**Screening crystals of three elements for a chosen volume per atom**

The aim is to find, among 8 crystals of three elements, a crystal whose volume per atom is 23.96 Å³ to within 0.80 Å³. Each candidate is calculated in turn with PET-MAD-S 1.6 using UPET 0.3.1.

For all candidates the mean atomic mass is known in advance, as shown in the following table.

| candidate | mean atomic mass (u) |
|---|---|
| SnSiO4 (Cmmm) | 35 |
| LaInO3 (cubic perovskite) | 60 |
| NbSiAs (P4/nmm) | 65 |
| KTlTe (Pnma) | 124 |
| Ta2CN (P3m1) | 97 |
| Cd4Te3S (P-43m) | 108 |
| TaVS5 (Cmmm) | 56 |
| Y3GaP4 (Pm-3m) | 58 |

Since earlier results for crystals of three elements show that a higher mean atomic mass mostly comes with a larger volume per atom, that relation is used to decide which candidate to try.

1. Ta2CN was calculated first and gives a volume per atom of 13.54 Å³.
2. The value falls short, so the next choice is KTlTe, whose mean atomic mass of 124 u is higher. Its result is 37.93 Å³.
3. The last two results, joined by a straight line, suggest a mean atomic mass of about 109 u. That makes Cd4Te3S the next choice, with 108 u, and it returns 32.59 Å³.

Unfortunately this one ends without a hit. Every result so far, read together with the rule that steered the search, points to a mean atomic mass between 97 u and 108 u, and none of the candidates we haven't tried yet lies in that range. For the record, Cd4Te3S came closest to 23.96 Å³ with 32.59 Å³.